### Adjustment of share of Zn replaced by Mg to reach a prescribed Debye temperature for Zn3CdO4 (Amm2)

Sought is the share of Zn replaced by Mg at which Zn3CdO4 (Amm2) has a Debye temperature of 291 K, within 5 K. Calculations with MACE-MPA-0+D3(BJ) in MACE are used. Calculations can be carried out only at 0, 33.3, 66.7 and 100 %.

The calculation at 100 % yields 389 K.

A result above the target was obtained at the very first setting, which lay at one end of the range. Only one direction was therefore left open, and 33.3 % was run next, giving 306 K.

Continuing in the same direction, a run at 0 % gives 290 K.

This is within the tolerance, and the search ends.

From interpolation between the runs, about 2.1 % would give exactly 291 K.